The lattice parameter a of GeSn3O8 (I-42m) as a function of pressure, and where it meets the target

To see at which pressure GeSn3O8 (I-42m) attains a lattice parameter a of 4.930 Å, within 0.004 Å, we run a sequence of calculations with rigid-ion Morse in LAMMPS 22 Jul 2025. We should keep in mind that runs can only be made at the following settings: 0, 5, 10 and 15 GPa.

The first run, at 15 GPa, gives 4.905 Å. The value so far is too low. Since pressure usually shortens the lattice parameters, the next setting should lie on the side this indicates, and so we take 10 GPa, which gives 4.929 Å. With this the target of 4.930 Å is reached within the tolerance, and the search ends after two runs.